Among 9 films with (100) faces that contain oxygen, we look for an electron affinity of 3.635 eV, within 0.070 eV. One candidate at a time, PBEsol calculations in Quantum ESPRESSO give the electron affinity.

Previous calculations supply the band gap for all candidates. We list them here.

| candidate | crystal structure | film | band gap (eV) |
|---|---|---|---|
| Hf3Se2O4(100) | – | 8 Å, Se at the surface | 0.79 |
| MgSiO3(100) | C2/m | 5.2 Å | 2.96 |
| ScAlGa2O6(100) | – | 12 Å, Sc at the surface | 3.47 |
| SiGeO4(100) | Cmmm | 9.1 Å | 2.58 |
| TaNO(100) | C2/m | 12.4 Å | 2.22 |
| AlGaO3(100) | – | 12 Å, Al at the surface | 3.13 |
| MgZn2O3(100) | C2 | 4.8 Å | 1.91 |
| SnO2(100) | P4_2/mnm | 7.2 Å | 1.62 |
| TiO2(100) | rutile | 9.2 Å | 2.41 |

The choice of candidates follows earlier results for films with (100) faces that contain oxygen, in which those with a larger band gap mostly show a smaller electron affinity. Our first calculation, for SiGeO4(100), yields 5.228 eV. Since the value is too high, we try ScAlGa2O6(100), which has a larger band gap (3.47 eV). It gives 3.080 eV. From the last two points, a straight line gave about 3.24 eV for the band gap at the target. AlGaO3(100), with 3.13 eV, was nearest among those left and gave 3.699 eV. So this crystal is the one we look for, found after three runs.